This search covers 12 films with (010) faces. The goal is a work function of 4.391 eV within 0.060 eV, and we calculate candidates one at a time using r2SCAN in VASP 6.6.1.

We already have the mean nearest-neighbour distance for all candidates from earlier calculations. Here they are:

```
candidate	crystal structure	film	mean nearest-neighbour distance (Å)
Ta3NbC4(010)	C2/m	6.3 Å	2.11
NiPdGe2(010)	Pmc2_1	18.0 Å	2.40
IrGe(010)	Pnma	7.1 Å	2.42
TiGe2(010)	Fddd	4.3 Å	2.62
NiRuSiGe(010)	Pmn2_1	11.0 Å	2.35
HfTiN2(010)	Pmmn	4.4 Å	2.13
TaWMo3(010)	Cm	6.7 Å	2.68
TiMoP2(010)	Imm2	6.6 Å	2.44
PdGe(010)	Pnma	5.3 Å	2.47
In2Pd(010)	I4/mmm	7.3 Å	2.83
Ti3CN2(010)	Cmmm	19.1 Å	2.10
GaNiIrBi(010)	Pmn2_1	10.5 Å	2.49
```

Among films with (010) faces, a larger mean nearest-neighbour distance has mostly gone with a larger work function in earlier results. We use that to guide the choice.

The first candidate is Ti3CN2(010), and its work function comes out as 3.324 eV. Too low a value calls for a larger mean nearest-neighbour distance. The candidate PdGe(010), with 2.47 Å, is calculated next and gives 4.520 eV. A straight line through the last two results puts the target at a mean nearest-neighbour distance of about 2.43 Å. Of the candidates left, TiMoP2(010) comes nearest (2.44 Å), and it gives 4.383 eV. With that, the crystal we were after is found, after three runs.